The task is to find which of 9 crystals of three elements has a volume per atom of 19.0 Å³, within 0.9 Å³. The volume per atom is calculated for one candidate at a time with PBE in GPAW. The mean atomic mass is already known for every candidate and is listed below.

```
candidate,mean atomic mass (u)
Cd2CuAg (P4/mmm),99.1
InTlTe2 (I4/mcm),143.6
Li2GaPb (P4/mmm),72.7
Hf6TaC7 (C2/m),95.4
CoMoSi4 (P4/mmm),44.5
MgTiO3 (I4/mcm),24.0
GaBAs2 (Pmn2_1),57.6
Al3InAs4 (Amm2),61.9
AgInTe2 (I-42d),119.5
```

The choice is guided by a trend seen in earlier results for crystals of three elements: where the mean atomic mass is higher, the volume per atom is mostly larger as well.

1. For AgInTe2, the first candidate, the calculation gave 34.7 Å³.
2. Too high. Following the rule of thumb, GaBAs2 was chosen next for its lower mean atomic mass of 57.6 u, and it gave 18.4 Å³.

The result matches the target of 19.0 Å³, so this is the crystal that was looked for. The search took two runs.